We seek the share of N replaced by P at which MgBe2N2 (P-3m1) attains a lattice parameter c of 5.07 Å to within 0.06 Å, determining it through PBEsol calculations in VASP. It should be kept in mind that the available settings are limited to 0, 25, 50, 75 and 100 %.

A calculation at 100 % provides the starting value of 6.18 Å.

A value that is too high at the very end of the range leaves only the settings on one side to be tried, and the search accordingly moved to 75 %, where the result was 6.00 Å.

Continuing in the same direction, the next run at 50 % returns 5.67 Å.

A linear estimate based on the two latest runs gives roughly 5 %, and the calculation at the closest available setting, 0 %, returns 5.07 Å.

As this result falls within the tolerance around the target of 5.07 Å, the search stopped at this point.